Search over strain along [100] under uniaxial stress for Zr3Hf3CN5 (Cm): the volume per atom should come to 12.130 Å³ within 0.010 Å³. Calculations: PET-MAD-S 1.6, UPET. Only the settings 0, +1, +2 and +3 % are open for runs.

Run 1 at +2 % yields 12.067 Å³. So far the result is too low. Because stretching a crystal usually gives it more volume, the search moves to +3 %. The result there is 12.135 Å³. Within tolerance at +3 % (12.135 Å³). Total: two runs.